We have 13 crystals of space group R3 and want one whose band gap is 0.597 eV, give or take 0.100 eV. The band gap is calculated with PBE in CP2K, one candidate at a time. All geometries come from an earlier relaxation with PBEsol. Here is the mean atomic mass of each candidate, which we already know:

<table>
<tr><th>candidate</th><th>mean atomic mass (u)</th></tr>
<tr><td>Al4Pt3Ir</td><td>110.67</td></tr>
<tr><td>ScGaIn2O6</td><td>44.03</td></tr>
<tr><td>ScAlGaInSe6</td><td>73.03</td></tr>
<tr><td>YAlGaInO6</td><td>39.64</td></tr>
<tr><td>La3ScO6</td><td>55.77</td></tr>
<tr><td>Li7TaO6</td><td>23.25</td></tr>
<tr><td>Sc2NiBiO6</td><td>45.36</td></tr>
<tr><td>YGa2InO6</td><td>43.92</td></tr>
<tr><td>Al2RuBiO6</td><td>46.00</td></tr>
<tr><td>GaAuSn2O6</td><td>60.01</td></tr>
<tr><td>Fe2SnPbO6</td><td>53.36</td></tr>
<tr><td>AlIn3O6</td><td>46.74</td></tr>
<tr><td>Ga3FeO6</td><td>36.10</td></tr>
</table>

We lean on earlier results for crystals of space group R3, in which a higher mean atomic mass mostly goes together with a smaller band gap.

Starting with ScGaIn2O6, we get a band gap of 2.488 eV.

Too high. Going to a higher mean atomic mass, we tried ScAlGaInSe6 (73.03 u) and got 0.563 eV.

With that, we have found the crystal we wanted, and no further candidates need checking.